## The biaxial strain in the (001) plane at which AlGa2As3 (Imm2) has the wanted in-plane stress

Which biaxial strain in the (001) plane puts the in-plane stress of AlGa2As3 (Imm2) at 0.97 GPa, within 0.20 GPa? Calculations with PBE+D3(BJ) in CP2K settle it. Runs are only available at -1.6, -0.8, +0.8 and +1.6 %.

The first run, at −1.6 %, gives −1.83 GPa. More stretching needs more tensile stress. With the current value too low, that points to −0.8 %, and the run there gives −0.87 GPa.

The last two runs, joined by a straight line, put the target near +0.73 %. The closest available, +0.8 %, gives 0.91 GPa. That meets the target of 0.97 GPa within the tolerance, so no further runs are needed.